### Finding the pressure at which Li5BrCl4 (I4/mmm) reaches a wanted maximum zone-centre phonon frequency without LO shift

We look for the pressure at which Li5BrCl4 (I4/mmm) has a maximum zone-centre phonon frequency without LO shift of 436.15 cm⁻¹ (to within 6.00 cm⁻¹), using PBEsol in the unnamed code. Runs can be performed at 0, 4, 8, 12 and 16 GPa, but not at any intermediate setting.

The first calculation, at 0 GPa, yields 368.23 cm⁻¹. A value that is too low at an end setting leaves only one direction open. Moving that way, we try 4 GPa next and find 404.08 cm⁻¹.

A linear estimate from the last two results points to about 7.6 GPa, so we run at 8 GPa and obtain 434.16 cm⁻¹. This is within the tolerance, so the search ends here after three runs.